Calculations with PET-MAD-S 1.6+D3(BJ) in UPET 0.3.1 were used to find the strain along [010] under uniaxial stress at which the volume per atom of Li5PS4Cl2 (Amm2) came to 17.97 Å³, to within 0.01 Å³. Runs were available for -1.5, -0.75, 0, +0.75 and +1.5 %, and only for these.

A first run was made at 0 %. It gave 17.91 Å³.

The value so far was too low. Because stretching a crystal usually gives it more volume, the next run used +1.5 %, which gave 18.02 Å³.

A linear estimate from the last two runs put the target at about +0.82 %. The run was made at +0.75 %, the closest setting available, and gave 17.97 Å³.

The search ended here, since the result was within the tolerance.